This search looked among 10 crystals of space group Cm for one with a density of 3.592 g/cm³, within 0.200 g/cm³, calculating one candidate after another with PET-OMAD-S in UPET 0.3.1.

The mean atomic mass of each candidate was already known and is listed below.

| candidate | mean atomic mass (u) |
|---|---|
| WSiSn | 110.21 |
| Si9C | 26.48 |
| BiSbTe2S | 123.60 |
| ZnPbS2 | 84.17 |
| Al3In2Sb2P3 | 64.70 |
| Ga4Sb2AsP | 78.54 |
| Al2GaIn2As4P | 68.40 |
| Al6As5P | 47.29 |
| Mg3ZnSeS3 | 39.18 |
| HfZnAl4N6 | 36.32 |

Among crystals of space group Cm, earlier results had shown that the density was mostly higher where the mean atomic mass was higher. The candidates were picked with this in mind.

For BiSbTe2S, the first candidate, the density came out as 6.871 g/cm³.

Too high, so the search moved to a lower mean atomic mass, choosing ZnPbS2 at 84.17 u. It gave 5.815 g/cm³.

This was too high, so a crystal with a lower mean atomic mass came next: Al6As5P, whose mean atomic mass was 47.29 u. It gave 3.497 g/cm³.

That result was within the tolerance, and the search among the crystals ended with this one.